## The longitudinal speed of sound of SiGe (zinc blende) as a function of share of Ge replaced by C

At which share of Ge replaced by C does the longitudinal speed of sound of SiGe (zinc blende) come to 6.2 km/s, within 0.2 km/s? We answer this with calculations using PBE in VASP. Calculations were possible only at 0, 25, 75 and 100 %.

The search begins at 100 %, with a result of 12.1 km/s.
Because the starting setting was already at the edge of the range, a result that is too high leaves the search with only one direction to move in. Trying 25 % next gives 6.8 km/s.
The direction was right, the step too small. At 0 %, further on, the result is 6.3 km/s.
Since the result now agrees with the target within the tolerance, no further runs are needed.